Status of the search among crystals of space group P2_1/m for a wanted mean nearest-neighbour distance

The question is which of 12 crystals of space group P2_1/m has a mean nearest-neighbour distance of 2.230 Å, within 0.050 Å. I answer it by calculating the candidates one after another with PBE in Quantum ESPRESSO.

The following table lists the known mean atomic mass for each candidate.

| candidate | mean atomic mass (u) |
|---|---|
| Sn3S2 | 84 |
| Ni2Pt | 104 |
| LaLuO3 | 72 |
| Ge2SiN4 | 33 |
| Pt2SiGe | 123 |
| Zr2HfN3 | 67 |
| TaVO5 | 45 |
| Sn3Te2 | 122 |
| LaBO3 | 40 |
| Ni2SiGe | 55 |
| Sn3Se2 | 103 |
| BiSb | 165 |

Earlier results for crystals of space group P2_1/m indicate that the mean nearest-neighbour distance tends to be larger when the mean atomic mass is higher, so I chose candidates with this in mind. The first candidate is Ge2SiN4, with a mean nearest-neighbour distance of 1.789 Å. Since the result is too low, I moved to Zr2HfN3, whose mean atomic mass is higher at 67 u. The result is 2.265 Å. I therefore ended the search here, since this is the crystal I set out to find.